At which biaxial strain in the (001) plane does the volume per atom of CdZnS2 (P-4m2) reach 22.200 Å³, within 0.020 Å³? Calculations with Stillinger-Weber in LAMMPS can answer this. Runs were possible at a fixed set of settings only. These were -0.5, 0, +0.5 and +1 %.

The first run is at 0 %. It gives 22.156 Å³. The search tries +1 % next and gets 22.384 Å³. The reason for this choice is simple. The value was too low, and stretching a crystal usually gives it more volume.

The target lies between the results at 0 % and +1 %. So we try +0.5 %, which lies in between. It gives 22.270 Å³. Between 0 % and +0.5 % there are no other settings to try. Their results fall on either side of 22.200 Å³, but neither is close enough. The nearer one is 0 %, which gives 22.156 Å³. A straight line between the two results crosses the target at about +0.19 %.

Below is a list of every run, from first to last.

```
strain (%)  volume per atom (Å³)
0                         22.156
1                         22.384
0.5                       22.270
```